The task is to find the pressure at which V2O3 (R-3c) has a Sommerfeld coefficient of 13.6 mJ/(K²·mol of atoms), to within 0.2 mJ/(K²·mol of atoms). The Sommerfeld coefficient is calculated with PBEsol+DMFT in w2dynamics 1.1.5 on the bands of Quantum ESPRESSO 7.5. The crystal structures were relaxed beforehand with r2SCAN. The DMFT results are for the paramagnetic state at 600 K. Only the settings 0, 3, 6 and 9 GPa are available for the runs, so the answer has to be one of these.

The first run, at 9 GPa, gives 12.8 mJ/(K²·mol of atoms). Next comes 6 GPa, which gives 13.7 mJ/(K²·mol of atoms). It is chosen because the first run, made at the extreme setting, gave a value that was too low, so only settings on the opposite side are left to try. Since this value lies within the tolerance, no further run is needed.